Using the unnamed code and PBEsol, we look for the isotropic strain at which the calculated pressure of Y (hcp) equals 3.6 GPa, allowing a deviation of 0.3 GPa. Only -3, -2.5, -2, -1.5, -0.5, +0.5, +1, +1.5, +2, +2.5 and +3 % are available as settings for the runs, and any answer must be chosen from among them.

At +0.5 %, where we start, the calculation gives −0.6 GPa.

Our current result is too low, and we know that compressing the lattice raises the pressure. This tells us which side of the range to search, and the next run, with −3 %, gives 4.4 GPa.

Fitting a straight line through the last two runs, we expect the target at about −2.44 %, so the next run is at −2.5 %, the nearest possible setting. It gives 3.6 GPa.

This lies within the tolerance of the target, so the search ends here.